Candidates from crystals that contain sulfur with a prescribed lattice thermal conductivity at 300 K

Which of 9 crystals that contain sulfur has a lattice thermal conductivity at 300 K of 29 W/(m K) within 1 W/(m K)? To answer this, candidates were calculated one after another using PET-OMat-S as implemented in UPET 0.3.1.

The table below gives the Debye temperature of each candidate, taken from earlier calculations.

| candidate | structure | elastic Debye temperature (K) |
|---|---|---|
| Mg2ZnCdS4 | P3m1 | 298.6 |
| FeSeS | P2/m | 540.9 |
| MgS | wurtzite | 347.9 |
| MgZn2SeS2 | P3m1 | 306.1 |
| Zn3TeS2 | I-4m2 | 279.4 |
| RuS2 | Pa-3 | 575.5 |
| Zn5CdSe2S4 | P3m1 | 292.2 |
| NaInS2 | R-3m | 314.4 |
| Ga2Se2S | Imm2 | 242.4 |

Among crystals that contain sulfur, a higher Debye temperature has in earlier results mostly gone with a higher lattice thermal conductivity at 300 K. The selection of candidates was guided accordingly. We began with Mg2ZnCdS4, obtaining a lattice thermal conductivity at 300 K of 8 W/(m K). Being below the target, this result points to a higher Debye temperature. FeSeS, with 540.9 K, was therefore calculated next and gives 20 W/(m K). This is too low, so a crystal with a higher Debye temperature was chosen next: RuS2, with a Debye temperature of 575.5 K. It gives 29 W/(m K). This is the crystal sought, identified after three runs.